Searching crystals that contain cadmium for a target effective electron mass

Using SIESTA at the vdW-DF-cx level, I search 11 crystals that contain cadmium for an effective electron mass of 0.358 mₑ, with a tolerance of 0.010 mₑ, calculating one candidate at a time.

From earlier calculations, I have the following values of band gap for the candidates.

```
candidate            band gap (eV)
CdCl2 (R-3m)                 3.538
Mg2Cd3Hg3S8 (P222)           1.045
Cd4TeSe3 (Cm)                0.466
Cd6TeSe2S3 (P31m)            0.593
Mg2Cd3Hg3Te8 (P222)          0.577
ZnCd3Te2Se2 (Amm2)           0.544
CdAgHCO3 (P-6m2)             1.630
Mg2ZnCdS4 (Cm)               2.154
TiCdCl2O2 (Pmm2)             2.075
MgCdGeSnO6 (R3)              1.202
KCdHCO3 (P-6m2)              1.404
```

I guide the selection by a trend seen in earlier results for crystals that contain cadmium: a larger band gap mostly comes with a larger effective electron mass.

The first candidate is Cd4TeSe3, for which I obtain 0.060 mₑ.

The value lies below the target, so I select CdAgHCO3, with a larger band gap of 1.630 eV. I find 0.356 mₑ.

The value agrees with 0.358 mₑ within the tolerance, so this crystal is the answer to the search.